# A step-by-step screen of films with (110) faces for a wanted ionisation energy

The task is to pick out, from 12 films with (110) faces, one that has an ionisation energy of 5.28 eV within 0.06 eV. We calculate the ionisation energy for a single candidate at a time with WC, run in GPAW. For these calculations we started from crystal structures that had been relaxed with PBE.

For each candidate we also know the band gap from previous calculations. These values are collected in the following table.

\begin{tabular}{lrrr}
\hline
candidate & crystal structure & film & band gap (eV) \\
\hline
ZrHfO4(110) & I4\_1/a & 7.2 Å & 3.57 \\
GaP(110) & zinc blende & 11.7 Å & 1.18 \\
PbS(110) & rock salt & 4.2 Å & 1.74 \\
CaSO4(110) & F-43m & 9.1 Å & 4.20 \\
ZnSe2(110) & Pa-3 & 4.5 Å & 0.99 \\
SnS2(110) & Fd-3m & 5.3 Å & 1.09 \\
GaAs(110) & zinc blende & 8.2 Å & 1.08 \\
Ga3B2N5(110) & – & 8 Å, B at the surface & 1.01 \\
K2BrCl(110) & P4/mmm & 13.1 Å & 4.60 \\
ZnTe(110) & zinc blende & 8.7 Å & 1.76 \\
InAs(110) & zinc blende & 17.5 Å & 0.32 \\
Pb2SeS(110) & P4/mmm & 12.2 Å & 1.04 \\
\hline
\end{tabular}

For films with (110) faces, earlier results suggest that a larger band gap usually goes together with a higher ionisation energy. This gives us a useful hint about which candidate to try next. We begin with K2BrCl(110), whose ionisation energy comes out as 6.12 eV. Since the result is too high, the next candidate should have a smaller band gap. ZrHfO4(110), at 3.57 eV, gives 5.99 eV. To bring the value down toward the target, we pick a crystal with a smaller band gap, namely PbS(110) with 1.74 eV. It yields 4.73 eV. To bring the value up toward the target, we pick a crystal with a larger band gap, namely ZnTe(110) with 1.76 eV. It yields 5.26 eV. Since this result falls within the tolerance, we have found the crystal that matches 5.28 eV, after four runs.